It is to be determined at which pressure the lattice parameter b of CoNiPt2Si4 (Pm) reaches 3.469 Å, within 0.002 Å. This is answered by calculations with rev-vdW-DF2 in CP2K. Calculations can be performed only at 0, 1.5, 3 and 6 GPa.

Starting at 0 GPa, the first result is 3.479 Å. The value obtained so far is too high. Since pressure usually shortens the lattice parameters, the next run is made with 3 GPa, which gives 3.460 Å. A linear estimate places the target at about 1.6 GPa. Since 1.5 GPa is the nearest setting available, the next run is made there, with a result of 3.469 Å. The search therefore ends, the target of 3.469 Å having been reached within the tolerance after three runs.